### Finding the biaxial strain in its plane that gives MoO3 (single layer) a specified film height

At which biaxial strain in its plane does the film height of MoO3 (single layer) come to 6.33 Å, within 0.01 Å? Calculations with revTPSS, carried out in VASP 6.6.1, are used to answer this. The settings for which runs can be made are limited to -1.2, 0, +1.2 and +2.4 %. Values between or beyond these cannot be calculated.

The initial calculation at +1.2 % yields 6.18 Å.

This value is too low. Since a single run does not show in which direction to move, a second run is made at -1.2 %. It gives 6.33 Å.

The result agrees with the target of 6.33 Å within the tolerance, so the search is complete after two runs.